The question is which of 13 crystals that contain barium has a formation energy of -3.0901 eV/atom, within 0.1000 eV/atom. I calculate the formation energy for one candidate at a time with r2SCAN in the unnamed code. From earlier calculations I already have the volume per atom for every candidate:

```json
[
  {"candidate": "Ba2GeO4", "structure": "Pnma", "volume per atom (Å³)": 16.95},
  {"candidate": "Ba2Sr7", "structure": "P-3m1", "volume per atom (Å³)": 57.55},
  {"candidate": "BaSrGe2O6", "structure": "Fm-3m", "volume per atom (Å³)": 11.52},
  {"candidate": "Ba3SiSe", "structure": "P3m1", "volume per atom (Å³)": 39.24},
  {"candidate": "Ba2SnPbO6", "structure": "I4/m", "volume per atom (Å³)": 14.92},
  {"candidate": "BaSrIn2O5", "structure": "Cc", "volume per atom (Å³)": 16.30},
  {"candidate": "BaSi2", "structure": "R-3m", "volume per atom (Å³)": 27.48},
  {"candidate": "BaMg2As2", "structure": "P-3m1", "volume per atom (Å³)": 27.03},
  {"candidate": "Ba4Se3S5", "structure": "P1", "volume per atom (Å³)": 31.32},
  {"candidate": "BaNaTa2O6", "structure": "P4/mmm", "volume per atom (Å³)": 13.03},
  {"candidate": "Ba2CuAgO3", "structure": "Cm", "volume per atom (Å³)": 21.93},
  {"candidate": "BaPdSiGe2", "structure": "I4mm", "volume per atom (Å³)": 21.08},
  {"candidate": "BaZn2P2", "structure": "I4/mmm", "volume per atom (Å³)": 21.27}
]
```

Guide for the search: among crystals that contain barium, earlier results show that a larger volume per atom mostly comes with a higher formation energy.

My first calculation is for BaSi2. It gives -0.2902 eV/atom. With the result above the target, I go to a smaller volume per atom and calculate BaNaTa2O6 (13.03 Å³). It gives -3.0230 eV/atom. With this crystal the target is met, and I end the search after two runs.